The target is an effective electron mass of 0.304 mₑ, with a tolerance of 0.020 mₑ. There are 9 crystals that contain aluminium to choose from. Each effective electron mass comes from a PBEsol calculation in GPAW 26.7.0.

The table below lists the band gap of each candidate. These values come from earlier calculations.

\begin{tabular}{lrr}
\hline
candidate & structure & band gap (eV) \\
\hline
LiAlH4 & I4\_1/a & 3.57 \\
AlIn3Cu4O8 & C2/m & 0.52 \\
ScAl3O6 & R3 & 5.15 \\
CsAlF4 & I-4m2 & 6.66 \\
Al2InAs3 & P3m1 & 0.79 \\
KAl2TlCl8 & Cmmm & 3.71 \\
Al2B3N5 & C2 & 3.16 \\
AlGaAg2Te4 & Pc & 0.56 \\
LaAlSi2O7 & C2 & 4.62 \\
\hline
\end{tabular}

Earlier results for crystals that contain aluminium show a trend. Those with a larger band gap mostly have a larger effective electron mass. This trend guides the choice of candidates.

First, LiAlH4 is calculated. It gives 0.486 mₑ.

The value exceeds the target. The search moves to a smaller band gap. Al2B3N5 has 3.16 eV and gives 0.395 mₑ.

The last result is too high. A smaller band gap should help, so Al2InAs3 (0.79 eV) is calculated. It gives 0.071 mₑ.

Result: none found. The band gap sought lies between 0.79 eV and 3.16 eV, judging by the search rule and the data gathered. Every candidate inside that window has already been tried. The best result belongs to Al2B3N5, at 0.395 mₑ.